Search over thickness of a film with (111) faces for a target mean nearest-neighbour distance of Cu3Pt (Cu3Au type)

The aim is to find the thickness of a film with (111) faces at which Cu3Pt (Cu3Au type) has a mean nearest-neighbour distance of 2.5578 Å to within 0.0010 Å. Each run is an AM05 calculation in SIESTA. The accessible settings are limited to 4.2, 6.4, 8.5 and 10.6 Å.

Starting from 6.4 Å gives 2.5542 Å. This is too low, and one run does not show which way to go. A second run at 10.6 Å gives 2.5640 Å. Since the target falls between the values at 6.4 Å and 10.6 Å, 8.5 Å is tried next and gives 2.5574 Å. The tolerance is met, and the search concludes.

The table gives every run in the order of execution.

| thickness (Å) | mean nearest-neighbour distance (Å) |
|---|---|
| 6.4 | 2.5542 |
| 10.6 | 2.5640 |
| 8.5 | 2.5574 |